Among 8 crystals that contain nitrogen, a crystal with an estimated Vickers hardness of 15 GPa (tolerance 1 GPa) is sought. Candidates are calculated one after the other with optB88-vdW using SIESTA 5.4.2.

Earlier calculations have given the volume per atom for every candidate. These values are collected below.

| candidate | volume per atom (Å³) |
|---|---|
| Al3InN4 (P-43m) | 11.9 |
| InN (zinc blende) | 16.3 |
| AlIn3N4 (P-43m) | 14.8 |
| GaN (zinc blende) | 11.9 |
| B2PN (P-4m2) | 8.9 |
| GaBN2 (R3m) | 8.9 |
| AlN (zinc blende) | 10.8 |
| Al4PN3 (Cm) | 13.0 |

Earlier results for crystals that contain nitrogen show that a larger volume per atom mostly goes with a lower estimated Vickers hardness. This is used to guide the choice of candidates.

The search is begun with AlN, for which 18 GPa is obtained. Since the result is too high, a larger volume per atom is required. The candidate GaN (11.9 Å³) gives 14 GPa. This crystal is accordingly taken as the one that was looked for, and no further crystals are examined.